Among 11 crystals of space group Cm that contain phosphorus, we look for a band gap of 0.8 eV, within 0.1 eV. Calculations with PBEsol in CP2K 2026.2 handle one candidate at a time. The following table shows the volume per atom of each candidate. These values come from earlier calculations.

```
candidate      volume per atom (Å³)
AlIn4As4P                     26.97
Al8In2Sb5P5                   25.90
CsPTeH2O3                     19.27
Nb2AsP3                       16.47
In3SbAsP                      29.83
KPTeH2O3                      16.41
KPH2SO3                       14.21
RbPTeH2O3                     17.60
Al8In2SbAs4P5                 23.55
Al8In2As5P5                   23.00
Bi2Sb2P3I3                    31.36
```

For crystals of space group Cm that contain phosphorus, the volume per atom and the band gap tend to move in opposite directions. Earlier results show that a larger volume per atom mostly means a smaller band gap. The search follows that hint.

1. Starting with Al8In2Sb5P5, we get 0.4 eV.
2. This is below the target. A candidate with a smaller volume per atom should help, and Al8In2SbAs4P5 has one, at 23.55 Å³. Its result is 0.7 eV.

That result is close enough to the target of 0.8 eV. The search ends with this crystal.